### Searching among crystals of space group P4/mmm for a crystal with a chosen density

Calculations at the PBEsol level in VASP 6.6.1 are used here to find, one by one, which of 11 crystals of space group P4/mmm has a density of 8.504 g/cm³, within 0.200 g/cm³.

For all candidates the mean atomic mass is known in advance, as the table shows.

| candidate | mean atomic mass (u) |
|---|---|
| Fe13Co3 | 56.4 |
| YScP2 | 49.0 |
| Sr2CaRu3O9 | 44.2 |
| ZrSn3O6 | 54.3 |
| NbOF2 | 36.7 |
| Rb2BrF | 67.5 |
| TiWGe4 | 87.0 |
| RbLiTa2O6 | 55.0 |
| Ti2AlGa | 48.1 |
| Ti3Ag5 | 85.4 |
| Ru2SnPb3O9 | 72.4 |

The choice of candidates draws on earlier results for crystals of space group P4/mmm, in which those with a higher mean atomic mass mostly show a higher density.

A first calculation on Rb2BrF yields 3.365 g/cm³.

Too low. Next is TiWGe4, whose mean atomic mass of 87.0 u is higher, with a result of 9.507 g/cm³.

Joining the last two results by a straight line gives a mean atomic mass of about 83.8 u. Ti3Ag5, with 85.4 u, is nearest among those left and yields 8.581 g/cm³.

This crystal is the one that was looked for, and the search ends here.